Which of 11 aluminium vacancies reaches a defect formation energy of 3.7 eV within 0.4 eV? We answer this by calculating each candidate in turn with SevenNet-0 in SevenNet.

From earlier calculations, the outward shift of the neighbours of each candidate is known:

| candidate | crystal structure | defect | mean outward shift of neighbours (Å) |
|---|---|---|---|
| AlGa2Bi3 | P3m1 | Al vacancy, cell of 23 atoms | -0.30 |
| TaAlN2O | Cc | Al vacancy, cell of 39 atoms | 0.14 |
| AlGa2P3 | I-4m2 | Al vacancy, cell of 29 atoms | -0.30 |
| CaAl9CoAu | P-6m2 | Al vacancy (2-fold site), cell of 23 atoms | -0.06 |
| VAl3 | I4/mmm | Al vacancy (site 2 of 2), cell of 35 atoms | -0.04 |
| Hf2AlW2C3 | P-3m1 | Al vacancy, cell of 47 atoms | 0.03 |
| TiTaAl6 | P-6m2 | Al vacancy (site 2 of 2), cell of 23 atoms | -0.03 |
| MgAl2O4 | spinel | Al vacancy, cell of 27 atoms | 0.22 |
| Al8Co3 | C2/m | Al vacancy (site 4 of 4), cell of 32 atoms | -0.09 |
| AlCu | C2/m | Al vacancy (next to 6 Al and 6 Cu), cell of 29 atoms | -0.06 |
| AlGaCu2S4 | P-3m1 | Al vacancy, cell of 31 atoms | 0.06 |

Earlier results for aluminium vacancies show that those with a larger outward shift of the neighbours mostly have a higher defect formation energy. This guides the choice of candidates. The first candidate is the Al vacancy in TiTaAl6, and its defect formation energy comes out as 1.4 eV. Too low. The next candidate, the Al vacancy in AlGaCu2S4, has a larger outward shift of the neighbours (0.06 Å) and yields 3.9 eV. This crystal meets 3.7 eV, and the search concludes.